At which biaxial strain in the (0001) plane does the minimum direct gap of MoS2 (R3m) reach 2.72 eV, to within 0.02 eV? Calculations with PBE0@PBE in GPAW 26.7.0 answer this. Geometries come from an earlier relaxation with PBE+D3(BJ). Calculations are limited to -1.5, -0.75, 0, +0.75 and +1.5 %.

The search begins at 0 %, which gives 2.94 eV. That is too high, and one run does not show which way to go. A second run at -1.5 % gives 3.17 eV. Drawing a straight line through the last two results puts the target near +1.43 %. At +1.5 %, the nearest available, the value is 2.73 eV. This is close enough: 2.73 eV at +1.5 %. Three runs were needed.